## Control of the density of LiNbO2 (P6_3/mmc) through the biaxial strain in the (11-20) plane

Using PBEsol in VASP 6.6.1, we searched for the biaxial strain in the (11-20) plane at which LiNbO2 (P6_3/mmc) has a density of 5.869 g/cm³, within 0.007 g/cm³. Only -0.5, 0, +0.5 and +1 % are available as settings for the runs.

The first run, at 0 %, gives 5.821 g/cm³.

The current result is too low. Because stretching a crystal usually lowers its density, the search moved to −0.5 %, which gave 5.869 g/cm³.

The result is close enough to 5.869 g/cm³, so no further runs were needed.